Finding the share of C replaced by N that gives SiC (wurtzite) a target lattice parameter c

Which share of C replaced by N gives SiC (wurtzite) a lattice parameter c of 5.066 Å, within 0.001 Å? We address this with PET-OMat-S calculations in UPET. Calculations are available only at 0, 5.56, 12.5 and 25 %.

We start at 0 %. This gives 5.072 Å. The first run used a setting at one end of the range and gave a value that is too high. Only settings on one side remain. The next run therefore uses 5.56 %, which gives 5.066 Å. With this result inside the tolerance, the search stops.